The strain along [100] under uniaxial stress at which ZrHfTi2O8 (Cmm2) reaches a given volume per atom

Using PBEsol in VASP, we look for the strain along [100] under uniaxial stress that gives ZrHfTi2O8 (Cmm2) a volume per atom of 11.472 Å³, within 0.008 Å³. Calculations are available only at the following settings: -1, -0.5, 0, +0.5 and +1 %.

The search starts at +1 %, where the calculation gives 11.514 Å³.

The value so far is too high. Since stretching a crystal usually gives it more volume, the next setting lies on the side that corrects this, and it is 0 %. It gives 11.428 Å³.

A linear estimate from the last two runs places the target near +0.51 %. We take the nearest available setting, +0.5 %, and obtain 11.471 Å³.

That is within the tolerance, and the search stops here.